### Search of crystals of space group P312 for a given band gap

Which of 12 crystals of space group P312 has a band gap of 1.753 eV, within 0.090 eV? Candidates are calculated one by one with r2SCAN in the unnamed plane-wave code.

For each candidate, formation energy is already known from earlier calculations:

```
candidate  formation energy (eV/atom)
SrMoTeO6                      -2.0084
SrBiAsO6                      -1.6864
SrMnTeO6                      -2.0520
ZrMoN2                        -1.0220
KLiMnCl6                      -1.6082
CdCu2SnO4                     -1.1413
KMnCuCl6                      -1.2973
TiMoN2                        -1.1243
SrMnWO6                       -2.5523
HfMoN2                        -1.0278
SrBiSbO6                      -1.7828
MgSnPbBr6                     -1.2507
```

The choice follows a trend seen before in crystals of space group P312. A higher formation energy there mostly means a smaller band gap.

Starting point ZrMoN2, result 0.000 eV. This lies below the target. A crystal with a lower formation energy is tried next: SrBiAsO6, at -1.6864 eV/atom. The result is 2.206 eV. A straight line through the last two results puts the target at a formation energy of about -1.5500 eV/atom. Closest remaining: KLiMnCl6 (-1.6082 eV/atom), giving 1.699 eV. This crystal is the one the search was looking for.